# A search over the pressure for a target volume per atom in MoS2 (P6_3/mmc)

Here I looked for the pressure that gives MoS2 (P6_3/mmc) a volume per atom of 16.539 Å³, allowing a deviation of 0.050 Å³. All runs used LDA in CP2K. Keep in mind that we can only run the calculations at 0, 1.5, 3 and 4.5 GPa, so the answer has to be one of those settings.

At 0 GPa, the starting point, the result is 16.929 Å³. The current result is too high, and pressure lowers the volume per atom. Putting those two together, the next setting to try was 1.5 GPa. It gave 16.532 Å³. Since this is within the tolerance, the search is finished, with two runs in total. By interpolation between the runs, the setting for exactly 16.539 Å³ is about 1.47 GPa.